Which of 9 crystals with the cubic perovskite structure that contain chlorine has a minimum direct gap of 2.964 eV, within 0.200 eV? We calculate the minimum direct gap for one candidate at a time with HSE06@PBE in GPAW. The crystal structures come from a prior relaxation with r2SCAN. The table below lists the known mean atomic mass for every candidate.

| candidate | mean atomic mass (u) |
|---|---|
| KPbCl3 | 70.53 |
| CsCaCl3 | 55.87 |
| CsGeCl3 | 62.38 |
| CsZnCl3 | 60.93 |
| CsCdCl3 | 70.33 |
| RbPbCl3 | 79.80 |
| CsSrCl3 | 65.38 |
| LiCdCl3 | 45.14 |
| NaCdCl3 | 48.35 |

The choice follows a trend in earlier results for crystals with the cubic perovskite structure that contain chlorine: where the mean atomic mass is higher, the minimum direct gap is mostly smaller.

First, we calculate CsGeCl3 and obtain 1.393 eV. Too low, so we turn to CsCaCl3, whose mean atomic mass of 55.87 u is lower. It gives 6.922 eV. From a straight line through the two latest points, the target lies at a mean atomic mass of about 60.53 u. Among the rest, CsZnCl3 with 60.93 u is closest. It returns 2.928 eV. This crystal matches the target of 2.964 eV, so no further candidate is needed.